Searching crystals of four elements for a target Debye temperature

I ask which of 8 crystals of four elements has a Debye temperature of 306 K, within 20 K, and calculate the Debye temperature one candidate at a time with PET-OMAD-S in UPET 0.3.1. From earlier calculations, I have the following values of mean nearest-neighbour distance for the candidates.

```
candidate    structure  mean nearest-neighbour distance (Å)
Li4Ag2PbBi         R3m                                2.868
Y2ScAlN4           R3m                                2.266
AlGa2AsP2        I-4m2                                2.381
Mg4Ni3AgSb4      P-43m                                2.628
Li3PSe2S2        P-42m                                2.253
Sr3Ca3V4O14       Cmmm                                2.038
Hf2SiGeO8         Pmmm                                1.926
In2BBi2P         I-4m2                                2.496
```

Earlier results for crystals of four elements show that those with a larger mean nearest-neighbour distance mostly have a lower Debye temperature. I use this trend to guide the choice of the next candidate. The first candidate is Li4Ag2PbBi, for which I obtain 180 K. Too low. A crystal with a smaller mean nearest-neighbour distance comes next, namely Mg4Ni3AgSb4 at 2.628 Å, which gives 314 K. The value agrees with 306 K within the tolerance, so this crystal is the answer to the search.